We look for the pressure at which the mean nearest-neighbour distance of LiHgB2C2 (P-3m1) reaches 1.887 Å within 0.001 Å, and answer this with r2SCAN+D3(BJ)-ATM calculations in the unnamed code. Calculations are possible at 0, 2, 4, 6 and 8 GPa and at no intermediate or further settings.

We start at 0 GPa and obtain 1.905 Å.

The value so far is too high. Since pressure usually brings the atoms closer together, the next run moves to 4 GPa, which gives 1.893 Å.

A linear estimate from the last two runs places the target near 6.0 GPa. We run at 6 GPa, the closest setting available, and obtain 1.887 Å.

With this value inside the tolerance, no further run is needed.